We ask which of 9 crystals of space group P2_1 has a band gap of 3.15 eV, within 0.10 eV, and calculate the band gap one candidate at a time with PW91 in GPAW 26.7.0. The crystal structures stem from an earlier PBEsol relaxation. Each candidate comes with a known mean atomic mass, listed below.

```
candidate,mean atomic mass (u)
YTaO4,55.64
Mg2SiGeN4,25.67
CoIrSi2,76.83
CoPdSi2,55.38
SnSiO4,35.13
Al2CoNi,42.90
HfWO4,71.05
Li2H2SeO5,17.49
YNbO4,40.97
```

The choice follows a trend in earlier results for crystals of space group P2_1: a higher mean atomic mass usually comes with a smaller band gap.

Mg2SiGeN4 comes first and gives 3.52 eV.

Too high. The next candidate, SnSiO4, has a higher mean atomic mass (35.13 u) and yields 3.18 eV.

It is the crystal the search is after, so no further candidate is checked.